In this exercise, we search 10 crystals that contain phosphorus for one with a maximum zone-centre phonon frequency without LO shift of 267.62 cm⁻¹, to within 10.00 cm⁻¹. Each candidate is calculated separately with MACE-MPA-0 in MACE.

The table below lists the mean nearest-neighbour distance for each candidate, taken from earlier calculations.

| candidate | mean nearest-neighbour distance (Å) |
|---|---|
| YGaIn2P4 (Pmm2) | 2.688 |
| Al2AsP (R-3m) | 2.558 |
| ZrPtP2Cl2 (P2/m) | 2.420 |
| ZnSnAsP (R3m) | 2.491 |
| In2BAsP2 (P3m1) | 2.323 |
| In2PN (P-4m2) | 2.308 |
| ScCu2PS2 (I4/mmm) | 2.417 |
| Al5P3N2 (Imm2) | 2.093 |
| Ta2Au2P3Cl3 (Amm2) | 2.481 |
| VMnP2 (Pmn2_1) | 2.339 |

To choose the next candidate, we use a trend seen in earlier results for crystals that contain phosphorus: those with a larger mean nearest-neighbour distance mostly have a lower maximum zone-centre phonon frequency without LO shift.

Starting with In2BAsP2, we get a maximum zone-centre phonon frequency without LO shift of 612.35 cm⁻¹.

Since we are above the target, we move to a larger mean nearest-neighbour distance and try YGaIn2P4, with a mean nearest-neighbour distance of 2.688 Å. This gives 268.22 cm⁻¹.

This lies within the tolerance of the target, so we have found our crystal.